Calculations with PET-OMat-S, run in UPET, were set up to find the biaxial strain in the (0001) plane at which the strain normal to the plane of Al2AsP (R3m) reached 0.963 %, give or take 0.100 %. Only a fixed set of settings was available for the simulations: -2.4, -1.2, +1.2 and +2.4 %.

At -2.4 %, the starting point, the result was 1.238 %.

With the current value too high, the search drew on a basic fact: a crystal that is stretched in a plane usually gets thinner across it. Following it, the next run was made at -1.2 % and gave 0.605 %.

The search ended without a match. Between -2.4 % and -1.2 %, adjacent in the list of settings, the result passed through 0.963 %, but neither run was close enough. The nearer result belonged to -2.4 %, at 1.238 %. Drawing a straight line between the two suggested the target would be reached at roughly -1.9 %.